The search looked for a surface energy of 0.5 J/m², within 0.1 J/m², among 10 films with (11-20) faces. Each candidate was calculated in turn in GPAW 26.7.0 at the PBEsol level.

Earlier calculations had given the mean nearest-neighbour distance for each candidate, listed in the table below.

| candidate | crystal structure | film | mean nearest-neighbour distance (Å) |
|---|---|---|---|
| TaInSe2(11-20) | P-6m2 | 10.2 Å | 2.640 |
| Al2Ga2InAs5(11-20) | R3m | 8.1 Å | 2.463 |
| Al2AsP(11-20) | R3m | 11.8 Å | 2.375 |
| SnGeSiC(11-20) | R3m | 7.4 Å | 2.052 |
| ZnHgS2(11-20) | P3m1 | 3.9 Å | 2.297 |
| BiSb(11-20) | R3m | 11.1 Å | 2.908 |
| BaPbS2(11-20) | R-3m | 8.7 Å | 2.786 |
| CaCdAsBr(11-20) | P-6m2 | 9.6 Å | 2.686 |
| Ti2CO(11-20) | R-3m | 9.0 Å | 2.059 |
| ZnCdO2(11-20) | R3m | 8.4 Å | 1.968 |

Earlier results for films with (11-20) faces showed that those with a larger mean nearest-neighbour distance mostly had a lower surface energy, and this guided the choice of candidates.

The first candidate was TaInSe2(11-20), whose surface energy came out as 0.9 J/m². Too high. The search moved to a larger mean nearest-neighbour distance and chose BaPbS2(11-20), at 2.786 Å, which gave 0.4 J/m². With this result the crystal sought was found, and no further candidates were calculated.